# Search among crystals that contain indium for a specified volume per atom

This entry records the search for a crystal, among 12 crystals that contain indium, with a volume per atom of 13.0 Å³, within 0.6 Å³. The volume per atom is calculated with r2SCAN in VASP, one candidate at a time.

The table below gives the known mean atomic mass for every candidate.

```
candidate,mean atomic mass (u)
InBSbAs (R3m),80.6
In3Ni6CuAg2 (P-6m2),81.3
InCuSe2 (I4_1/amd),84.1
AlIn2N3 (Immm),49.8
AlIn2AsP2 (Imm2),65.6
InCu (Imma),89.2
Ga3In4BSb8 (P3m1),103.3
In3As2P (I-4m2),87.5
InSn (P3m1),116.8
Al3InO6 (R3),29.2
GaInCd4O6 (P2/m),60.8
Sr3CaIn2Pd4 (P1),95.8
```

The search is guided by earlier results for crystals that contain indium: in these, a higher mean atomic mass is mostly accompanied by a larger volume per atom.

InBSbAs is taken as the starting candidate, and its volume per atom is found to be 23.2 Å³. With the value too high, AlIn2N3 is chosen next for its lower mean atomic mass of 49.8 u. The calculation returns 11.3 Å³. From the last two results, a linear estimate suggests a mean atomic mass of about 54.2 u. The nearest candidate still available is GaInCd4O6, with a mean atomic mass of 60.8 u. It returns 13.1 Å³. This crystal therefore meets the target of 13.0 Å³ within the tolerance and is the one sought.